## TaNbVN3 (P3m1): the strain along [0001] under uniaxial stress needed for a wanted mean nearest-neighbour distance

I search for the strain along [0001] under uniaxial stress that brings the mean nearest-neighbour distance of TaNbVN3 (P3m1) to 2.1821 Å ± 0.0020 Å, calculating with PET-OMat-S in UPET. I can run calculations only at the following settings: -1.5, 0, +1.5 and +3 %.

The first run, at 0 %, gives 2.1691 Å. The value so far is too low. Since stretching a crystal usually moves its atoms apart, I moved to +3 %, which gives 2.1874 Å. A straight line through the last two runs reaches the target at about +2.1 %. The nearest available setting is +1.5 %, which gives 2.1781 Å. I found no setting that works. The target of 2.1821 Å lies between the results for +1.5 % and +3 %, which are neighbours in the list, yet both miss the tolerance. Closest: +1.5 %, with 2.1781 Å. Linear interpolation puts the target near +2.1 %.